## On the biaxial strain in the (001) plane at which SiO2 (I-42d) attains a set in-plane stress

For SiO2 (I-42d), the biaxial strain in the (001) plane is varied until the in-plane stress equals −0.7 GPa within 0.1 GPa. All runs use r2SCAN in GPAW. Only the settings -3, -1.5, +1.5 and +3 % can be used for runs.

The search begins at −3 %, which gives −1.3 GPa.
So far the result is too low. It is known that more stretching needs more tensile stress. The next setting was therefore +1.5 %, which gave 0.7 GPa.
A straight line through the last two runs reaches the target at about −1.6 %. The nearest available setting, −1.5 %, gives −0.6 GPa.
The target of −0.7 GPa is met within the tolerance. The search is complete after three runs.

The runs are collected in the following table, in the order in which they were carried out.

<table>
<tr><th>strain (%)</th><th>in-plane stress (GPa)</th></tr>
<tr><td>−3</td><td>−1.3</td></tr>
<tr><td>1.5</td><td>0.7</td></tr>
<tr><td>−1.5</td><td>−0.6</td></tr>
</table>